The objective is a mean nearest-neighbour distance of 1.9201 Å for GaAlN2 (P3m1), to within 0.0006 Å, by adjusting the biaxial strain in the (10-10) plane. Each run is a PBEsol calculation in Quantum ESPRESSO 7.5. Only the following settings can be evaluated: 0, +0.5, +1 and +1.5 %.

An initial run is made at 0 % and gives 1.9121 Å.

With the result too low, the next setting is chosen on the side indicated by physics: stretching a crystal usually moves its atoms apart. The run at +0.5 % returns 1.9162 Å.

A linear estimate from the last two runs places the target near +0.98 %. The run is therefore made at +1 %, the closest available setting, and gives 1.9203 Å.

This satisfies the tolerance, and the search is concluded.